A crystal with a change in volume per atom of 1.3 % (tolerance 0.1 %) is sought among 8 mercury-doped crystals. Each candidate is calculated in turn, using r2SCAN in the unnamed code.

The distance to the site's neighbours of each candidate, taken from earlier calculations, is listed below.

| candidate | crystal structure | defect | mean distance to neighbours (Å) |
|---|---|---|---|
| Ag2SiTe3 | Cmc2_1 | Hg-doped, cell of 36 atoms | 2.874 |
| ZnAg2I4 | Pmn2_1 | Hg-doped, cell of 28 atoms | 2.834 |
| In | hcp | Hg-doped, cell of 36 atoms | 3.328 |
| SrTe | rock salt | Hg-doped, cell of 32 atoms | 3.237 |
| ZnMoO4 | P2/c | Hg-doped, cell of 24 atoms | 2.288 |
| MgCu2GeTe4 | I-42m | Hg-doped, cell of 40 atoms | 2.831 |
| Ta2GaC | P6_3/mmc | Hg-doped, cell of 32 atoms | 2.999 |
| Mg2InPN4 | Pmn2_1 | Hg-doped, cell of 64 atoms | 2.318 |

The selection was guided by earlier results for mercury-doped crystals, according to which those with a larger distance to the site's neighbours mostly have a smaller change in volume per atom. Starting with Hg-doped SrTe, a change in volume per atom of −1.1 % is obtained. The value falls short of the target. A smaller distance to the site's neighbours is chosen, that of Hg-doped MgCu2GeTe4 (2.831 Å), giving 2.4 %. A straight line through the last two results puts the target at a distance to the site's neighbours of about 2.959 Å. Of those left, Hg-doped Ta2GaC comes nearest (2.999 Å) and gives 1.3 %. This matches the target within the tolerance, and the search ends with this crystal.